Which of these 12 crystals with the spinel structure has a volume per atom of 16.5 Å³, within 0.6 Å³? We calculate the volume per atom one candidate at a time with PBEsol in GPAW 26.7.0. This table gives the known mean atomic mass for every candidate.

```
candidate  mean atomic mass (u)
ZnIn2Se4                   87.3
MgSc2O4                    25.5
ZnIn2Te4                  115.1
Fe2CoO4                    33.5
ZnIn2S4                    60.5
MgCo2S4                    38.6
CuRh2Se4                   83.6
ZnIn2O4                    51.3
Ti2CuS4                    41.1
Cd2SnO4                    58.2
Y2ZnSe4                    79.9
Na2WO4                     42.0
```

We can use what is known for crystals with the spinel structure. In earlier results, those with a higher mean atomic mass mostly had a larger volume per atom, so that is how we pick.

Starting with CuRh2Se4, we get 19.2 Å³.

Since that is too high, we choose ZnIn2S4, with a lower mean atomic mass of 60.5 u, and obtain 21.1 Å³.

ZnIn2S4 broke the pattern and moved away from the target. Mean atomic mass is only a guide, and we continue the search. Since that is too high, we choose Ti2CuS4, with a lower mean atomic mass of 41.1 u, and obtain 17.3 Å³.

The linear estimate from the last two results is a mean atomic mass of about 37.0 u. Of those left, MgCo2S4 is nearest at 38.6 u: 16.2 Å³.

That is close enough to 16.5 Å³. This crystal is the answer, and the search took four runs.